Which of these 10 films with (111) faces that contain iron has a net spin moment per atom of 2.3 μB, within 0.1 μB? To find out, we calculate the net spin moment per atom candidate by candidate, with PBEsol in FLEUR.

From earlier calculations, the density of states near the Fermi level of each candidate is already known. The values are listed below.

| candidate | crystal structure | film | DOS within 0.2 eV of the Fermi level (states/eV per atom) |
|---|---|---|---|
| Fe6PdPt(111) | – | 8 Å, Pd at the surface | 1.174 |
| GaFe3(111) | Cu3Au type | 8.3 Å | 0.989 |
| Fe(111) | bcc | 7.2 Å | 1.286 |
| Fe6NiPt(111) | – | 8 Å, Ni at the surface | 1.262 |
| Fe3Pd(111) | Cu3Au type | 8.5 Å | 1.157 |
| Fe3Pt(111) | Cu3Au type | 6.4 Å | 1.302 |
| FeCu(111) | – | 8 Å, Fe at the surface | 1.007 |
| Fe6AuPt(111) | – | 8 Å, Au at the surface | 1.099 |
| Fe2Au(111) | – | 7 Å, Fe at the surface | 1.520 |
| Fe3Ge(111) | Cu3Au type | 4.1 Å | 1.092 |

For films with (111) faces that contain iron, earlier results suggest a simple trend: the density of states near the Fermi level and the net spin moment per atom tend to rise together, so a higher density of states near the Fermi level mostly means a larger net spin moment per atom. We let this trend guide the search.

The calculation for Fe3Pd(111) comes first and gives 2.1 μB. The result is below the target. We therefore choose a candidate with a higher density of states near the Fermi level, namely Fe(111) at 1.286 states/eV per atom, and obtain 2.3 μB. This is close enough to the target, so we have found the crystal in question.